Solving for share of Cl replaced by F at a prescribed band gap of NaCl (rock salt)

For NaCl (rock salt), which share of Cl replaced by F gives a band gap of 8.5 eV within 0.1 eV? Calculations with HSE06 in VASP decide. Before these calculations, the structures had been relaxed with PBEsol. Runs can be made only at 0, 25, 50, 75 and 100 %.

First run, at 50 %: 7.0 eV. Since the value is too low and one run cannot show the direction, the next run is at 25 %. It gives 6.7 eV. Since the last step went the wrong way, the next run is on the other side, at 75 %. Result: 7.5 eV. Continuing in the same direction, to 100 %: 8.4 eV. The target is 8.5 eV, and this result is within the tolerance. Total: four runs.